Among 9 crystals of space group Immm, the one with a transverse speed of sound of 1.136 km/s, within 0.070 km/s, was sought. The transverse speed of sound was calculated for one candidate at a time at the PET-OMAD-S level with UPET. Earlier calculations provide the mean nearest-neighbour distance for every candidate. These values are given below.

```
candidate   mean nearest-neighbour distance (Å)
NbW2C3                                   2.1589
Ta2VC3                                   2.1527
YIn2N3                                   2.3252
La3Mo2N3O4                               2.1310
Sc3In2N5                                 2.2433
HfTa6C7                                  2.2209
Cu2Pt                                    2.5778
Ta2GeC                                   2.2593
Ag5Br2Cl3                                2.7295
```

Candidates were selected with the help of earlier results for crystals of space group Immm, which show that a larger mean nearest-neighbour distance mostly coincides with a lower transverse speed of sound.

1. The calculation for NbW2C3, chosen as the first candidate, yielded 3.368 km/s.
2. The value being above the target, the next candidate was Cu2Pt, which has a larger mean nearest-neighbour distance (2.5778 Å). It gave 1.860 km/s.
3. This result is too high, so a crystal with a larger mean nearest-neighbour distance was chosen next: Ag5Br2Cl3, whose mean nearest-neighbour distance is 2.7295 Å. It gave 1.183 km/s.

With this value, the crystal sought was found, and no further candidates were examined.